Biaxial strain in the (100) plane and the mean nearest-neighbour distance of ZrTiO4 (Cmmm)

This part of the data set records a search for the biaxial strain in the (100) plane that brings the mean nearest-neighbour distance of ZrTiO4 (Cmmm) to 1.980 Å, to within 0.001 Å, using calculations with rigid-ion Morse in LAMMPS. Because runs are possible only at -1.6, -0.8, 0, +0.8 and +1.6 %, any setting outside this list lies beyond what the data set can address.

The initial run is made at -0.8 % and gives 1.975 Å. The value so far was too low, and since stretching a crystal usually moves its atoms apart, the search moved to +0.8 %, which gave 1.978 Å.

A straight line through the last two runs reaches the target at about +1.87 %. The nearest available setting is +1.6 %, and the run there gives 1.980 Å. That result lies close enough to the target of 1.980 Å, and no further runs were needed.